## Finding a target minimum direct gap among crystals of space group I4_1/a

Which of 11 crystals of space group I4_1/a has a minimum direct gap of 2.226 eV, within 0.200 eV? The minimum direct gap is calculated with r2SCAN in GPAW, one candidate at a time.

Earlier calculations give the volume per atom for every candidate, as listed below.

| candidate | volume per atom (Å³) |
|---|---|
| BiVO4 | 12.72 |
| AgReO4 | 13.88 |
| HfGeO4 | 10.35 |
| CaZnF4 | 12.66 |
| BaMoS4 | 28.76 |
| BaMoSe4 | 32.60 |
| Li4PH | 14.47 |
| WPbO4 | 15.00 |
| NaAlH4 | 11.11 |
| LiAlH4 | 8.82 |
| BaMoO4 | 16.82 |

Earlier data on crystals of space group I4_1/a show a tendency that helps here. Those with a larger volume per atom mostly have a smaller minimum direct gap, and the next candidate is chosen accordingly. First calculated is BiVO4, and the result is 2.461 eV. That is too high, so the next candidate has a larger volume per atom: AgReO4, with 13.88 Å³. It gives 2.355 eV. This is close enough to 2.226 eV, so this crystal is the answer to the search.